At which strain along [110] under uniaxial stress does the mean nearest-neighbour distance of LiYCu4 (F-43m) come to 2.6099 Å, within 0.0020 Å? I answered this with calculations using PBEsol in GPAW. Only -2.25, -1.5, -0.75 and 0 % can be used as settings.

I started at -2.25 %, which gives 2.5897 Å. The value so far is too low. Since stretching a crystal usually moves its atoms apart, I moved to -1.5 %, which gave 2.6004 Å. A straight line through the last two runs reaches the target at about -0.83 %. The nearest available setting is -0.75 %, which gives 2.6112 Å. That is close enough to the target of 2.6099 Å, and no further runs were needed.